Among 8 crystals that contain oxygen, we look for one whose band gap equals 1.847 eV to within 0.040 eV. The band gap is calculated with PBE+D4 in the unnamed plane-wave code, one candidate after another.

Each candidate's mean nearest-neighbour distance is already available from earlier calculations, and the table below sets these values out.

| candidate | structure | mean nearest-neighbour distance (Å) |
|---|---|---|
| NaCuH2O2 | C2 | 1.35 |
| CsRbNa2H4O4 | Cm | 1.49 |
| SiO2 | P4_2/mnm | 1.77 |
| RbNaH2O2 | Pm | 1.50 |
| Ag2O | CdI2 type | 2.31 |
| CsNaH2O2 | Pm | 1.52 |
| Na2O | P6_3/mmc | 2.40 |
| MgZn2O3 | P-3m1 | 2.13 |

Among crystals that contain oxygen, a larger mean nearest-neighbour distance has mostly gone together with a smaller band gap in earlier results. We use this trend to decide which candidate to try next. The first candidate is SiO2, and the calculation gives a band gap of 5.309 eV. This is too high, so a crystal with a larger mean nearest-neighbour distance is chosen next: Ag2O, with a mean nearest-neighbour distance of 2.31 Å. It gives 0.000 eV. A straight line through the last two results puts the target at a mean nearest-neighbour distance of about 2.12 Å. Of the crystals left, MgZn2O3 comes nearest, with 2.13 Å, and it gives 1.870 eV. This crystal thus meets the target of 1.847 eV within the tolerance, and the search is complete after three runs.